Using PBEsol in the unnamed plane-wave code, we vary the biaxial strain in the (001) plane for BaYSe2F (P4/mmm) until its band gap comes to 1.36 eV, within 0.01 eV. Keep in mind that runs can be done only at -3, -2, -1 and 0 %.

The first run, at -3 %, gives 1.32 eV. Starting from an extreme setting gave a value that is too low. That leaves settings on one side only, and the next run, with -2 %, gives 1.37 eV. This result is close enough to 1.36 eV, so we stop here.